# Searching among films with (100) faces that contain arsenic for a set value of surface energy

Among 12 films with (100) faces that contain arsenic, which one has a surface energy of 0.57 J/m²? The tolerance is 0.04 J/m². Candidates are calculated one after another with PBE in GPAW.

Earlier calculations give the mean nearest-neighbour distance for every candidate. The following table lists them.

| candidate | crystal structure | film | mean nearest-neighbour distance (Å) |
|---|---|---|---|
| Ga2AsP(100) | Pmn2_1 | 7.9 Å | 2.404 |
| LiFeAs(100) | P4/nmm | 3.8 Å | 2.436 |
| TaSiAs(100) | P4/nmm | 3.5 Å | 2.485 |
| In5AsP4(100) | Imm2 | 6.4 Å | 2.567 |
| Al2GaSbAs2(100) | I-4m2 | 4.2 Å | 2.471 |
| Al3AsP2(100) | I-4m2 | 7.9 Å | 2.372 |
| Na3AsSe4(100) | P-42_1c | 7.4 Å | 2.586 |
| AlGaInAs3(100) | Imm2 | 8.3 Å | 2.508 |
| TaAsP(100) | C2/m | 4.0 Å | 2.519 |
| AlGa2Sb2As(100) | Imm2 | 4.3 Å | 2.547 |
| GaIn2SbAs2(100) | Imm2 | 8.8 Å | 2.585 |
| VAs(100) | Pnma | 11.7 Å | 2.466 |

For films with (100) faces that contain arsenic, earlier results link the mean nearest-neighbour distance and the surface energy. Where the mean nearest-neighbour distance is larger, the surface energy is mostly lower. This guides the selection.

The first candidate is TaAsP(100). Its surface energy comes out as 1.07 J/m². Too high, so we move to a larger mean nearest-neighbour distance. The candidate is GaIn2SbAs2(100), at 2.585 Å. The calculation yields 0.44 J/m². The target is estimated at a mean nearest-neighbour distance of about 2.571 Å by a straight line through the last two points, and In5AsP4(100), with 2.567 Å, is the closest remaining choice. It gives 0.60 J/m². In5AsP4(100) gives 0.60 J/m², which meets the target. Three runs were made in all.